Strain along [001] under uniaxial stress required for a target density in TiSi2 (Fddd)

The strain along [001] under uniaxial stress that brings the density of TiSi2 (Fddd) to 4.120 g/cm³ ± 0.005 g/cm³ is sought, using PET-OMat-S in UPET. Runs are possible only at -2, -1, 0, +1 and +2 %.

Run 1 is at 0 %: 4.072 g/cm³. Stretching a crystal usually lowers its density. As the value is too low, -1 % is the next setting to try. It gives 4.097 g/cm³. A linear estimate from the last two runs puts the target at about -1.9 %. The run at -2 %, the closest setting, gives 4.122 g/cm³. The target is met within the tolerance, which ends the search.